Searching among crystals that contain oxygen for a crystal with a chosen density

Among 13 crystals that contain oxygen, one with a density of 3.9 g/cm³ within 0.1 g/cm³ is sought. The calculations use PBEsol in VASP, one candidate at a time. Below, each candidate is listed with its known mean atomic mass.

```
candidate	structure	mean atomic mass (u)
NbSnO4	P2/c	45.94
LaTiO3	Pnma	46.95
CuH2ClO	Cmcm	23.40
Ba4TiRuO8	Cmmm	59.02
NbV2IrO8	Cmmm	42.92
Mg2CdFeO4	P4/mmm	35.11
YAlSi2O7	C2	25.82
SrTiO3	Amm2	36.70
ZrSiGe2O8	C2/m	32.71
MgZn2GeO4	Pm	36.46
WO3	Im-3	57.96
V2WO8	Cmm2	37.61
YPO4	P6_222	30.65
```

Among crystals that contain oxygen, a higher mean atomic mass has mostly gone with a higher density in earlier results, and the choice here follows this. A first calculation on LaTiO3 yields 6.5 g/cm³. Since the result is too high, CuH2ClO is chosen next for its lower mean atomic mass of 23.40 u, and it gives 3.4 g/cm³. Next, YAlSi2O7 is chosen, since its mean atomic mass of 25.82 u lies nearest to the 27.20 u given by a straight line through the last two results. It gives 3.9 g/cm³. Here the result is within the tolerance around the target 3.9 g/cm³, so this is the crystal sought.